Matching a required longitudinal speed of sound within crystals of two elements

This entry records a search among 14 crystals of two elements for one with a longitudinal speed of sound of 3.897 km/s, within 0.300 km/s. Candidates are calculated one after another with PET-MAD-S 1.6, using UPET.

The table below gives the known mean atomic mass of every candidate.

```
candidate,structure,mean atomic mass (u)
Au3Sn,Imm2,177
NaIn2,P6_3/mmc,84
NbW,Cmmm,138
NbMo2,P-3m1,95
Cu5Ag3,I4/mmm,80
LiCl,rock salt,21
Cd2C,antifluorite,79
TlCl,Cmcm,120
LiPb,CsCl type,107
GaS,rock salt,51
TcO3,ReO3 type,36
CaB6,Pm-3m,15
NiSi,P2_13,43
AuPt,P4/mmm,196
```

Earlier results for crystals of two elements show that those with a higher mean atomic mass mostly have a lower longitudinal speed of sound, which guides the choice of candidate.

The first calculation, for LiPb, gives a longitudinal speed of sound of 2.482 km/s. As the result is too low, the search moves to a lower mean atomic mass, choosing Cd2C (79 u). This gives 4.324 km/s. A linear estimate from the last two results points to a mean atomic mass of roughly 85 u. The closest remaining candidate is NaIn2, at 84 u, which gives 3.306 km/s. Too low, so Cu5Ag3 is chosen next for its lower mean atomic mass of 80 u. Its result is 4.274 km/s. The search ended without a match. Going by the results so far and the rule that guided the search, the wanted crystal should have a mean atomic mass between 80 u and 84 u, but none of the untried candidates falls within that range. The closest result was that of Cu5Ag3, at 4.274 km/s.